Our question is this: which biaxial strain in the (001) plane brings the density of TiTaNbC3 (I4mm) to 8.972 g/cm³, to within 0.020 g/cm³? To find out, we run calculations with r2SCAN in VASP. For this question, the runs are limited to -1.6, -0.8, 0, +0.8 and +1.6 %. Other settings cannot be computed here.

For a start, we try +1.6 %, which gives 8.864 g/cm³. So far the value is too low. Here some physics helps: stretching a crystal usually lowers its density. Following that, we try +0.8 % and get 8.976 g/cm³. This result is within the tolerance, and we are done after two runs.